We sought the biaxial strain in the (001) plane at which the minimum direct gap of LaSF (P4/nmm) reached 1.463 eV to within 0.010 eV, using PBEsol calculations in Quantum ESPRESSO. The available runs covered -1.5, 0, +1.5 and +3 % and no other settings.

At +1.5 %, the first result was 1.375 eV. As the value was too low and the direction unclear, we made a second run at 0 %. The result was 1.289 eV. Following a straight line through the previous two runs to about +3.0 %, we ran at the nearest setting, +3 %, and obtained 1.468 eV. This was within the tolerance, and the search ended after three runs.

The table below lists all runs described above, in the order in which they were made.

| strain (%) | minimum direct gap (eV) |
|---|---|
| 1.5 | 1.375 |
| 0 | 1.289 |
| 3 | 1.468 |